## Finding a target minimum direct gap among crystals of space group I-4m2

This section looks for a minimum direct gap of 0.94 eV, within 0.04 eV, among 9 crystals of space group I-4m2. We compute the minimum direct gap of each candidate separately, with PBEsol in the unnamed plane-wave code. Earlier calculations give the formation energy of each candidate. The table lists these values.

```
candidate   formation energy (eV/atom)
TiSiO4                           −2.89
AlGa4As3P2                       −0.37
Ga2InP3                          −0.32
SiGeSn2O8                        −1.87
Al2CuAsSe2                       −0.53
SiGe4                             0.01
Ga3In2P5                         −0.31
LaNb2AgO7                        −2.57
TiSi4C5                          −0.17
```

In earlier results for crystals of space group I-4m2, the formation energy and the minimum direct gap mostly move in opposite directions. A higher formation energy thus points to a smaller minimum direct gap. This guides the choice.

AlGa4As3P2 is calculated first. It gives 1.18 eV.

Too high. The next candidate should have a higher formation energy. SiGe4, at 0.01 eV/atom, gives 0.28 eV.

A linear estimate from the last two results points to a formation energy near −0.27 eV/atom. The closest remaining candidate is Ga3In2P5 (−0.31 eV/atom). Its result is 1.04 eV.

The result is too high. We turn to a higher formation energy and choose TiSi4C5 (−0.17 eV/atom). It yields 0.94 eV.

This meets the target of 0.94 eV, so the search ends here.